Finding the biaxial strain in the (010) plane at which Sn4Se5S3 (Cm) reaches the wanted minimum direct gap

The task is to find the biaxial strain in the (010) plane giving Sn4Se5S3 (Cm) a minimum direct gap of 1.237 eV, to within 0.030 eV. Runs are done with HSE06@PBE in GPAW 26.7.0. The crystal structures were relaxed beforehand with rev-vdW-DF2. The available settings are limited to -4.5, -3, -1.5 and 0 %.

The first run, at 0 %, gives 1.393 eV. Result of the first run: too high, at the end of the range of settings. The search therefore continues on the one remaining side, with −1.5 %, which gives 1.221 eV. The target, 1.237 eV, is met within tolerance. Search complete.